Target: a Poisson's ratio of 0.231 ± 0.008 for Si (diamond). The setting varied is share of Si replaced by C, and each run is a PBEsol calculation in VASP 6.6.1. The available settings are limited to 0, 62.5, 75 and 100 %.

Starting at 62.5 %, the value obtained is 0.161. As the result falls short of the target and one run cannot indicate the way to go, a further calculation is done at 75 %, with a result of 0.150. The result moved further from the target. A run on the opposite side, at 0 %, gives 0.230. This is within the tolerance of the target, so the search ends here.